Here I try to find, out of 11 crystals of space group Pmmm, one whose volume per atom is 14.1 Å³ within 0.1 Å³. Each candidate is calculated separately with PET-OMAD-S in UPET.

The table gives the known mean atomic mass of each candidate.

| candidate | mean atomic mass (u) |
|---|---|
| Zr2TaVSi4 | 65.83 |
| Ti2NbVPdSi3 | 53.78 |
| Hf2TaVSi4 | 87.65 |
| Y3InN4 | 54.70 |
| Hf2NbWGe8 | 101.23 |
| Hf2NbMoSi4 | 82.27 |
| InAg3Se2 | 99.40 |
| HfNb3O8 | 48.77 |
| Hf7VSi8 | 95.32 |
| ZrTiSiGe | 59.95 |
| Al5W3 | 85.80 |

Among crystals of space group Pmmm, those with a higher mean atomic mass have mostly shown a larger volume per atom in earlier results. I relied on this when selecting candidates.

The first candidate is ZrTiSiGe, with a volume per atom of 16.5 Å³. To bring the value down, I pick Ti2NbVPdSi3, with a lower mean atomic mass (53.78 u), and get 14.1 Å³. With this result, the search is complete. This is the crystal I was after.